Target: an electronic permittivity of 5.24 for Y2InCu3O6 (C2/m), within 0.01. I vary the pressure and calculate with PBEsol, using the unnamed plane-wave code. Runs are possible at 0, 4, 8 and 12 GPa only.

First run, at 4 GPa: 5.28.
The result is too high. With only one point I do not know which way to move, so I run 0 GPa: 5.24.
That meets the target of 5.24, and I end the search.